## Search among crystals with the wurtzite structure for a given elastic constant C33

The aim was to find which of 12 crystals with the wurtzite structure had an elastic constant C33 of 132 GPa, within 10 GPa. The elastic constant C33 was calculated with PET-MAD-S 1.6+D3(BJ) in UPET, one candidate at a time.

Earlier calculations had already given the mean nearest-neighbour distance of every candidate. These values were as follows.

| candidate | mean nearest-neighbour distance (Å) |
|---|---|
| GaAs | 2.442 |
| ZnTe | 2.629 |
| GaN | 1.940 |
| AlAs | 2.447 |
| GaP | 2.346 |
| InAs | 2.629 |
| InN | 2.153 |
| BN | 1.557 |
| InP | 2.543 |
| BeTe | 2.435 |
| GaSb | 2.642 |
| AlN | 1.882 |

In earlier results for crystals with the wurtzite structure, those with a larger mean nearest-neighbour distance had mostly shown a lower elastic constant C33. The candidates were selected on this basis.

Calculation began with GaAs, whose elastic constant C33 came out at 148 GPa. This was too high, so a crystal with a larger mean nearest-neighbour distance came next: AlAs, with 2.447 Å. It gave 152 GPa. Contrary to the rule of thumb, AlAs gave a result further from the target. The mean nearest-neighbour distance evidently did not decide everything, and the search continued. A result that high called for a larger mean nearest-neighbour distance. The next candidate, InP, with a mean nearest-neighbour distance of 2.543 Å, gave 132 GPa. With this result, the crystal that had been sought was found after three runs.